Which pressure brings the density of RbGeI3 (cubic perovskite) to a set value

Using PBE in VASP, we calculate the density of RbGeI3 (cubic perovskite) at several values of the pressure until it reaches 4.472 g/cm³, within 0.020 g/cm³. Calculations are available only at 0, 0.5, 1, 1.5 and 2 GPa, so the answer has to be chosen from among these settings.

A first calculation at 0 GPa yields 4.176 g/cm³. We know that pressure raises the density. With the value so far too low, this tells us to continue with 0.5 GPa, and that run yields 4.285 g/cm³. On a straight line through the last two points, the target lies at about 1.36 GPa. The closest setting we can use is 1.5 GPa, and there the result is 4.480 g/cm³. Since this lies within the tolerance of the target value, we stop here, having made three runs in total.